## Setting the density of MnTe (P6_3/mmc) by variation of biaxial strain in the (0001) plane

The aim was to find the biaxial strain in the (0001) plane at which the density of MnTe (P6_3/mmc) reached 6.67 g/cm³, within 0.01 g/cm³. This was determined by calculations with PBEsol in VASP 6.6.1. The calculations were restricted to 0, +1.2, +2.4 and +3.6 %, and no other settings were available.

At 0 %, the initial calculation yielded 6.85 g/cm³.

The current value was too high, and because stretching a crystal usually lowers its density, the search turned to the side this implied. At +2.4 % the result was 6.67 g/cm³.

The target was reached at +2.4 %, with a value of 6.67 g/cm³. The search had taken two runs.